Searching among crystals of space group P4/mmm for a given density

The goal is a density of 4.8 g/cm³, to within 0.2 g/cm³, among 10 crystals of space group P4/mmm. Candidates are calculated one after another with SevenNet-l3i5 in SevenNet 0.13.0.

The mean atomic mass of each candidate, known beforehand, is listed below.

```
candidate  mean atomic mass (u)
In2Pd                       112
TiGaCu6                      62
Al4NiCu                      38
NbSeF2                       52
BaSrTi2O6                    42
CaRuTeO2                     60
Y6SnPb                      107
La6ZnPbC2                   113
YScAl2O6                     28
Cu7Ir                        80
```

Earlier results for crystals of space group P4/mmm show that those with a higher mean atomic mass mostly have a higher density. This guides the choice of candidates.

The calculation for Y6SnPb, the first candidate, yields 6.2 g/cm³. The result is above the target. We move to a lower mean atomic mass and take Cu7Ir (80 u), which gives 10.7 g/cm³. Cu7Ir gives a result further from the target than its mean atomic mass would suggest. The mean atomic mass is not all that counts, and the search goes on. Since that is too high, YScAl2O6, with a lower mean atomic mass of 28 u, is next. Result: 4.7 g/cm³. The crystal fits the target 4.8 g/cm³. The search is finished.